Using SIESTA with PBEsol, I determine which of 9 crystals that contain lead has a minimum direct gap of 1.14 eV, to within 0.05 eV, by calculating one candidate after another. Known beforehand is the mean atomic mass of each candidate, as listed here:

| candidate | mean atomic mass (u) |
|---|---|
| CdSnPbSe3 (P3m1) | 112.54 |
| Pb5TeS4 (I-4m2) | 129.18 |
| Zr2ZnPbS6 (Pmm2) | 64.74 |
| Pb2SeS (P-3m1) | 131.36 |
| Cd2SnPb2Se5 (R3m) | 115.28 |
| SrHf2PbO6 (Pmm2) | 74.78 |
| Pb6SeS5 (P-3m1) | 123.54 |
| Ca2TiPbO6 (P4/mmm) | 43.12 |
| MgSnPbS3 (P3m1) | 74.40 |

I guide the choice by a trend seen in earlier results for crystals that contain lead: those with a higher mean atomic mass mostly have a smaller minimum direct gap.

Run 1: Zr2ZnPbS6, with a minimum direct gap of 1.62 eV. With the result above the target, I go to a higher mean atomic mass and calculate SrHf2PbO6 (74.78 u). It gives 3.37 eV. For SrHf2PbO6, the value went the wrong way, contrary to the rule of thumb, so the mean atomic mass does not decide everything. I go on. Since the result exceeds the target, I choose Pb2SeS, with a higher mean atomic mass of 131.36 u. It yields 1.13 eV. That matches the target of 1.14 eV within the tolerance, and I stop after three runs.